We sought the biaxial strain in the (0001) plane at which the Fermi velocity of MnTe (NiAs type) reaches 3.28 ×10⁵ m/s, within 0.03 ×10⁵ m/s, using PBE calculations in Quantum ESPRESSO 7.5. Runs are available at -3, -2, -1 and 0 % and at no other settings.

A calculation at 0 % gives a value of 2.90 ×10⁵ m/s. An undershoot at the very first run, which used the outermost setting, leaves a single direction open. Moving one step in that direction, to -1 %, gives 3.09 ×10⁵ m/s. A linear estimate based on the last two points places the target near -2.0 %. We therefore ran at -2 %, the closest setting available, and obtained 3.30 ×10⁵ m/s. This meets the target within the tolerance, and the search is therefore complete.